## Searching crystals of two elements for a wanted maximum zone-centre phonon frequency without LO shift

Which of 10 crystals of two elements has a maximum zone-centre phonon frequency without LO shift of 421 cm⁻¹, within 30 cm⁻¹? I calculated the maximum zone-centre phonon frequency without LO shift for one candidate at a time, using PBE+D3(BJ) in CP2K 2026.2.

Below is the mean nearest-neighbour distance of each candidate, taken from earlier calculations.

```
candidate	structure	mean nearest-neighbour distance (Å)
BaB6	Pm-3m	1.9413
LuSe	rock salt	2.7860
InTe	rock salt	3.1030
Li2Se	antifluorite	2.5465
Ag2Bi	P6/mmm	2.9399
BP	zinc blende	1.9500
SrO	rock salt	2.5930
InN	zinc blende	2.1811
In2Se	I4/mmm	3.1431
Li2S	antifluorite	2.4272
```

Among crystals of two elements, a larger mean nearest-neighbour distance has mostly gone with a lower maximum zone-centre phonon frequency without LO shift in earlier results. That guided the choice here. For InTe, the first candidate, the result is 88 cm⁻¹. The value is too low, so a smaller mean nearest-neighbour distance is needed. LuSe, at 2.7860 Å, gives 199 cm⁻¹. A linear estimate through the last two results puts the mean nearest-neighbour distance at about 2.1520 Å. The nearest remaining crystal, InN at 2.1811 Å, gives 451 cm⁻¹. So this crystal is the one that was wanted, and no further candidates need to be checked.